# Finding a crystal with a set minimum direct gap among crystals that contain chlorine

Which of 8 crystals that contain chlorine has a minimum direct gap of 0.8 eV, within 0.1 eV? The search answers this by calculating one candidate at a time with PBE+D3(BJ) in PySCF. Atomic positions and cells were relaxed beforehand with PBEsol. The table below lists the known mean atomic mass of each candidate.

```
candidate         mean atomic mass (u)
AgCl (rock salt)                 71.66
KCl (rock salt)                  37.27
NaCl (rock salt)                 29.22
Ag5PS4Cl2 (Amm2)                 64.12
CsKClF (P4/mmm)                  56.61
CsAgClF (P4/mmm)                 73.81
CsRbClF (P4/mmm)                 68.21
CsCl (rock salt)                 84.18
```

Within crystals that contain chlorine, the minimum direct gap is mostly smaller where the mean atomic mass is higher. This rule from earlier results directs the search.

1. The search starts with NaCl. The result is 5.2 eV.
2. The value is above the target. The next candidate should have a higher mean atomic mass. CsAgClF has 73.81 u, and it gives 0.8 eV.

The target of 0.8 eV is reached within the tolerance. This crystal is the answer, found after two runs.